Screening crystals that contain sulfur by volume per atom

Using VASP with r2SCAN+D4, we calculate the volume per atom of 14 crystals that contain sulfur, one at a time, looking for a value of 25.28 Å³ within 0.50 Å³.

The table below lists the mean atomic mass of each candidate, which is already known.

| candidate | mean atomic mass (u) |
|---|---|
| Se3S (Im-3m) | 67 |
| Bi4SeS3Cl4 (Pm) | 96 |
| Pr2SO2 (P-3m1) | 69 |
| CdHg3Te3S (Pmm2) | 141 |
| BiSI (Pnma) | 123 |
| CdZnS2 (P3m1) | 60 |
| ZnS (zinc blende) | 49 |
| Hg3Bi2S2Cl8 (C2/m) | 91 |
| In4TeSeS2 (P3m1) | 91 |
| CdS (zinc blende) | 72 |
| SeS3 (Im-3m) | 44 |
| Hg6TeSe3S2 (P3m1) | 136 |
| Si4Se7S (P3m1) | 58 |
| LaS (rock salt) | 85 |

Among crystals that contain sulfur, a higher mean atomic mass has mostly gone with a larger volume per atom in earlier results. This helps us decide which candidate to try.

The search begins with Se3S, for which the result is 20.71 Å³. This is too low, so the next candidate should have a higher mean atomic mass: Bi4SeS3Cl4, with 96 u. It gives 26.69 Å³. Since the value is too high, we try LaS, whose mean atomic mass is lower at 85 u. The result is 25.21 Å³. This crystal meets the requirement, so no further candidates need to be checked.